## Search over biaxial strain in the (110) plane for a target in-plane stress of SrRu2PbO6 (I-42m)

The question addressed is at which biaxial strain in the (110) plane the in-plane stress of SrRu2PbO6 (I-42m) reaches −5.959 GPa, within 0.600 GPa. This is answered by PBEsol calculations in Quantum ESPRESSO. For this question, results can be obtained at -2, -1, +1 and +2 % only.

A first run was made at −1 %, giving −3.241 GPa.

It is known that more stretching needs more tensile stress. As the current value is too high, −2 % is chosen for the next run, and a value of −6.114 GPa is obtained.

This agrees with the target of −5.959 GPa within the tolerance. The search is therefore completed, after two runs.

Interpolation between the runs places the exact value of −5.959 GPa at about −1.95 %.